Here we search among 12 crystals with the cubic perovskite structure for a transverse speed of sound of 1.4 km/s. A result within 0.1 km/s counts as a match. We calculate the candidates one after another with PBEsol in VASP 6.6.1. The table below lists the mean atomic mass of each candidate, which is already known:

```
candidate  mean atomic mass (u)
NaCdF3                     38.5
CsNbO3                     54.8
KNbO3                      36.0
YGaO3                      41.3
RbNbO3                     45.3
CsPbBr3                   116.0
BaFeO3                     48.2
SrGeO3                     41.6
SrWO3                      63.9
LiNbO3                     29.6
AlGaO3                     28.9
NaNbO3                     32.8
```

When we choose among the candidates, a pattern from earlier results helps. In crystals with the cubic perovskite structure, those with a higher mean atomic mass mostly have a lower transverse speed of sound.

The first candidate is AlGaO3. Its transverse speed of sound comes out as 3.8 km/s.

To bring the value down, a crystal with a higher mean atomic mass is needed. SrWO3, with a mean atomic mass of 63.9 u, gives 3.1 km/s.

Since the value exceeds the target, the next candidate should have a higher mean atomic mass. The calculation for CsPbBr3, whose mean atomic mass is 116.0 u, gives 1.4 km/s.

This matches the target of 1.4 km/s, so this crystal is the one we were looking for. The search took three runs.